This section determines which strain along [010] under uniaxial stress brings the minimum direct gap of Si3GeO8 (Cmmm) to 4.57 eV within 0.01 eV, using r2SCAN in VASP 6.6.1. The structures were taken from an earlier relaxation with PBE. Calculations are available only at -2.25, -1.5, -0.75 and 0 %.

The search starts at 0 %, where the result is 4.33 eV. A value that is too low at the extreme setting of the range leaves only one direction open. The search continued with -1.5 % and obtained 4.49 eV. A straight line through the last two runs reaches the target at about -2.25 %. The nearest available setting is -2.25 %, which gives 4.57 eV. The result is close enough to 4.57 eV to lie within the tolerance, so the search stops here.